Exercise: screening crystals that contain arsenic for a target Debye temperature

There are 12 candidates, all of them crystals that contain arsenic. We want one with a Debye temperature of 277.73 K, accurate to 10.00 K. The calculations use r2SCAN+rVV10, run in VASP 6.6.1.

Before starting, we collect the mean nearest-neighbour distance of each candidate. These results come from earlier calculations and appear in the table below.

```
candidate           mean nearest-neighbour distance (Å)
InAs (zinc blende)                               2.6354
NiAs2O6 (P-31m)                                  1.8602
AlGa2SbAs2 (P3m1)                                2.4808
GaIn3As4 (P-43m)                                 2.5343
InAs (Pa-3)                                      2.6179
BAsO4 (I-4)                                      1.5074
In4AsPN2 (P-42m)                                 2.3119
Ga3As2P (I-4m2)                                  2.4063
In3AsP2 (P3m1)                                   2.5613
RuAs2 (Pnnm)                                     2.4504
Al2In2AsP3 (Pm)                                  2.4291
In4AsN3 (P-43m)                                  2.2521
```

We can use a trend found in earlier results for crystals that contain arsenic. In these crystals, the Debye temperature is mostly lower where the mean nearest-neighbour distance is larger. That guides our choice.

We start with RuAs2. The calculation gives 491.83 K.

That value is too high. A larger mean nearest-neighbour distance should help, so we try InAs (zinc blende) (2.6354 Å). The result is 244.82 K.

From the last two points, a straight line predicts a mean nearest-neighbour distance of roughly 2.6108 Å. The nearest remaining crystal is InAs (Pa-3), with 2.6179 Å. It yields 253.66 K.

This is too low. So we choose a crystal with a smaller mean nearest-neighbour distance: GaIn3As4, with 2.5343 Å. It gives 268.44 K.

That is close enough to 277.73 K. This crystal is our answer.